### Screening crystals that contain vanadium for a target Sommerfeld coefficient

Out of 10 crystals that contain vanadium, I want one whose Sommerfeld coefficient comes to 6.251 mJ/(K²·mol of atoms) within 0.100 mJ/(K²·mol of atoms). The calculations use PBEsol+DMFT in w2dynamics, and I do them for one candidate at a time. The crystal structures were relaxed beforehand with r2SCAN+rVV10. The calculations assume a paramagnet at 600 K.

From earlier calculations I already have the quasiparticle mass enhancement of every candidate. They are listed here.

| candidate | mass enhancement |
|---|---|
| VSe2 (P6_3/mmc) | 1.64 |
| VS2 (R-3m) | 1.38 |
| VTe2 (P6_3mc) | 2.02 |
| VTe2 (P6_3/mmc) | 1.83 |
| VTe2 (CdI2 type) | 2.10 |
| VS2 (P6_3/mmc) | 1.50 |
| V2TeSe2S (P3m1) | 1.79 |
| VMnSn2Se8 (P-1) | 2.03 |
| ZrVSe4 (P2/m) | 1.94 |
| VSnSe4 (C2/m) | 1.73 |

Earlier results for crystals that contain vanadium show that those with a larger quasiparticle mass enhancement mostly have a larger Sommerfeld coefficient. I used this to guide the choice.

The first candidate is VS2 (R-3m), with a Sommerfeld coefficient of 2.688 mJ/(K²·mol of atoms). Below the target, so next comes VTe2 (P6_3mc), whose quasiparticle mass enhancement is larger at 2.02. It gives 5.749 mJ/(K²·mol of atoms). That is too low, so the next candidate should have a larger quasiparticle mass enhancement. I chose VTe2 (CdI2 type), whose quasiparticle mass enhancement is 2.10. It gives 6.258 mJ/(K²·mol of atoms). The result meets the target value 6.251 mJ/(K²·mol of atoms), so this is the crystal I was looking for.